Goal: a cohesive energy of 3.21 eV/atom ± 0.06 eV/atom among 11 crystals that contain silver. Candidates are calculated one by one (Hartree-Fock, VASP). Structures: relaxed with r2SCAN before these calculations.

Candidates with their known mean atomic mass:

```
candidate,structure,mean atomic mass (u)
AgAsN2,I-42d,52.70
GaAgSe2,P-4m2,83.88
AgGeBO4,I-4,36.47
GaAgO2,R-3m,52.40
AlAgSe2,P-4m2,73.20
AlAgS2,P3m1,49.74
AgCSN,R3m,41.49
AlAgSe2,P3m1,73.20
AgSiBO4,I-4,30.11
GaAgO2,P3m1,52.40
AgGaS2,P3m1,60.43
```

For crystals that contain silver, earlier results link a higher mean atomic mass mostly to a lower cohesive energy. The next candidate is picked accordingly.

AgGaS2 comes first and yields 1.77 eV/atom.

Below the target, so a lower mean atomic mass is needed: AgSiBO4, at 30.11 u, gives 3.97 eV/atom.

The last two results, joined by a straight line, point to a mean atomic mass near 40.58 u. AgCSN, at 41.49 u, comes nearest and gives 2.43 eV/atom.

A straight line through the last two results puts the target at a mean atomic mass of about 35.73 u. Nearest among those left is AgGeBO4 (36.47 u), which gives 3.29 eV/atom.

Result: none found. The results so far and the search rule place the wanted mean atomic mass between 36.47 u and 41.49 u, but no untried candidate lies in that range. Closest: AgGeBO4, with 3.29 eV/atom.